### Uniaxial strain along x and the shortest interatomic distance of TiO2 (anatase)

I wanted to know at which uniaxial strain along x the shortest interatomic distance of TiO2 (anatase) reaches 1.902 Å, within 0.002 Å. I answered this with calculations using LDA in the unnamed plane-wave code. The answer has to come from runs at -3, -1.8, -1.2, -0.6 and 0 %, as I cannot run at any other setting.

The first run, at −1.8 %, gives 1.883 Å.

So far the value is too low. Since stretching a crystal usually moves its atoms apart, I moved to −0.6 %, which gives 1.902 Å.

With this result the search is finished, after two runs in total.